This section looks for the biaxial strain in the (001) plane at which ZrI4 (C2/c) has a minimum direct gap of 3.537 eV. A deviation of 0.007 eV is allowed. The calculations use PBE0@PBE in GPAW. These calculations start from structures that had already been relaxed with PBE+D3(BJ). The set of possible settings is -2.25, -1.5, -0.75 and 0 %, and no others can be run.

The search begins at 0 %. Here the result is 3.591 eV.
A value above the target at the end of the range leaves only one direction open. The run with −0.75 % comes next and gives 3.537 eV.
The result matches 3.537 eV within the tolerance. So the search stops after two runs.